Find the pressure at which MoSe2O9 (Cmmm) has a lattice parameter c of 3.6642 Å, within 0.0030 Å. The runs use PBEsol in VASP. Runs are possible only at 0, 3, 6 and 9 GPa.

Run 1, at 0 GPa, gives 3.6889 Å.

With the value too high and given that pressure usually shortens the lattice parameters, the search moves to 3 GPa. Result: 3.6630 Å. The result meets the target 3.6642 Å within the tolerance, so no further run is needed.